Picking a crystal by its ionisation energy among films that contain cadmium

Take 13 films that contain cadmium. We're looking for an ionisation energy of 6.3 eV, to within 0.1 eV. We compute one candidate at a time, with PBE in VASP 6.6.1. Here is what earlier calculations give for the mean nearest-neighbour distance of each candidate.

| candidate | crystal structure | film | mean nearest-neighbour distance (Å) |
|---|---|---|---|
| Mg3CdO4(010) | Cm | 8.4 Å | 1.976 |
| CdSnBiP(11-20) | R3m | 4.5 Å | 2.584 |
| MgCdSe2(10-10) | P6_3mc | 3.7 Å | 2.538 |
| CdSb4(001) | P2_1/c | 13.6 Å | 2.851 |
| Cd3SeS2(11-20) | P3m1 | 6.4 Å | 2.534 |
| Cd5Se2S3(11-20) | R3m | 4.3 Å | 2.512 |
| Zn4CdSe5(100) | I-4m2 | 6.2 Å | 2.465 |
| CdSb2(100) | Pna2_1 | 11.3 Å | 2.830 |
| Cd3Br4F2(100) | I4/mmm | 4.1 Å | 2.419 |
| Cd2TeSe(11-20) | P3m1 | 4.5 Å | 2.655 |
| MgCdS2(11-20) | P3m1 | 8.2 Å | 2.438 |
| MgZnCd2Te4(010) | Cm | 4.6 Å | 2.693 |
| Zn2CdSe3(010) | Imm2 | 12.5 Å | 2.483 |

Earlier results on films that contain cadmium tell us something. Mean nearest-neighbour distances and ionisation energies mostly move in opposite directions there. A larger mean nearest-neighbour distance points to a lower ionisation energy. That guides the search.

First candidate: MgZnCd2Te4(010). Result: 5.5 eV. That's below the target. We go for a smaller mean nearest-neighbour distance: Cd3Br4F2(100), with 2.419 Å. Result: 6.5 eV. Linear estimate: a mean nearest-neighbour distance of about 2.474 Å. Closest remaining: Zn2CdSe3(010), at 2.483 Å. Value: 5.7 eV. From the last two points, a straight line gives a mean nearest-neighbour distance of roughly 2.435 Å. MgCdS2(11-20) is closest among the rest, at 2.438 Å. We get 6.3 eV. So this is the crystal we were looking for.